The electron affinity of films that contain gallium and the choice of a crystal

The search covers 12 films that contain gallium, with an electron affinity of 4.75 eV, within 0.06 eV, as the aim. One candidate at a time is calculated with PBEsol in VASP.

The band gap of each candidate, known from earlier calculations, is listed below.

| candidate | crystal structure | film | band gap (eV) |
|---|---|---|---|
| GaIn4Sb5(11-20) | R3m | 4.6 Å | 1.027 |
| GaInN2(010) | Cm | 6.7 Å | 0.901 |
| GaIn4Sb3As2(11-20) | R3m | 4.4 Å | 1.170 |
| GaInSbP(11-20) | R3m | 6.4 Å | 0.235 |
| Al2GaAs3(100) | I-4m2 | 6.0 Å | 0.206 |
| GaInP2(11-20) | R3m | 10.0 Å | 0.941 |
| GaBN2(11-20) | P3m1 | 5.7 Å | 1.949 |
| Al2Ga2InP5(100) | I-4m2 | 7.8 Å | 1.046 |
| Sc2AlGaN4(11-20) | P3m1 | 8.3 Å | 2.110 |
| Al5Ga2In3N10(11-20) | – | 8 Å, Ga at the surface | 1.293 |
| Ga3In2SbAs4(010) | Cm | 4.2 Å | 1.392 |
| GaIn3N4(11-20) | R3m | 8.6 Å | 0.459 |

In films that contain gallium, as earlier results show, the electron affinity mostly falls as the band gap rises, being smaller where the band gap is larger, and the choice follows this.

First, GaInP2(11-20) is calculated, giving 4.30 eV.

Since the result is too low, GaIn3N4(11-20) is taken next, with its smaller band gap of 0.459 eV. It gives 4.75 eV.

The result meets the target of 4.75 eV within the tolerance, so this is the crystal sought.